Finding the strain along [001] under uniaxial stress that gives Al2InAs3 (Imm2) the minimum direct gap we want

Suppose we want the minimum direct gap of Al2InAs3 (Imm2) to be 1.08 eV, give or take 0.01 eV. What strain along [001] under uniaxial stress is needed? Calculations with PBEsol, using GPAW, will tell us. You cannot pick any setting you like, though. A run can be carried out at -1, 0, +1 and +2 % only.

Starting at 0 %, we obtain 1.04 eV. That is too low, and a single run cannot tell us which way to go, so we make a second run at +1 %. It gives 0.99 eV. A straight line through the last two runs reaches the target at about -0.8 %. The nearest setting available is -1 %, which gives 1.08 eV. This is near enough to 1.08 eV, so we stop after three runs.